This search covers 8 films that contain titanium and targets an ionisation energy of 6.538 eV within 0.090 eV. The ionisation energy is calculated for each candidate in turn, with HSEsol in the unnamed code. We used structures previously relaxed at the PBEsol level.

The table below lists the band gap for every candidate, taken from earlier calculations.

```
candidate        crystal structure                     film  band gap (eV)
Hf2Ti2TeO7(100)                  –  12 Å, Te at the surface           1.24
Ti3Se2O4(001)                    –   7 Å, Se at the surface           1.42
HfTiO4(010)                     Pc                   14.8 Å           4.58
TiPtSi(010)                   Pnma                    3.8 Å           0.21
Hf2Ti2SeO7(100)                  –  12 Å, Se at the surface           2.26
ZrTiPb2O6(010)                Amm2                   16.0 Å           3.42
TiO2(001)                        –    7 Å, O at the surface           2.94
Ti3S2O4(001)                     –    7 Å, S at the surface           2.00
```

In earlier results for films that contain titanium, candidates with a larger band gap were mostly those with a higher ionisation energy. This informs which one we try next. The first result, for Hf2Ti2TeO7(100), is 5.443 eV. The result is below the target. Next is Hf2Ti2SeO7(100), with a larger band gap of 2.26 eV, giving 6.536 eV. This is the crystal we were after, which completes the search.